For BeSO4 (I-4), the biaxial strain in the (001) plane is sought at which the strain normal to the plane equals -0.77 % within a tolerance of 0.10 %. The calculations use LDA in VASP 6.6.1. At settings other than -2, -1, +1 and +2 %, no runs could be done.

Starting at +2 %, one obtains -1.13 %.

It is known that a crystal that is stretched in a plane usually gets thinner across it. With the current value too low, the search therefore moves to +1 %, where the result is -0.55 %.

The settings +1 % and +2 % are adjacent, and the target of -0.77 % lies between their results, but neither result falls within the tolerance. The closer of the two is +1 %, with -0.55 %. Linear interpolation between them reaches the target at about +1.4 %.